This section describes a search for the thickness of a film with (001) faces at which the calculated electron affinity of BaO2 (I4/mmm) equals 1.628 eV within 0.030 eV. All runs used HSE06@PBE as implemented in GPAW. Structural relaxation had been carried out with r2SCAN before the present calculations. Runs are available at 3.4, 6.9, 10.3 and 13.7 Å and at no other settings.

Starting at 3.4 Å, we obtain 1.122 eV. Since the first run was made at an extreme setting and the value obtained was too low, the remaining settings all lie on one side. Of these, 6.9 Å is the next, and it gives 1.486 eV. This moves towards the target but does not reach it. Continuing in the same direction to 10.3 Å yields 1.622 eV. With the target of 1.628 eV now matched within the tolerance, the search ends after three runs.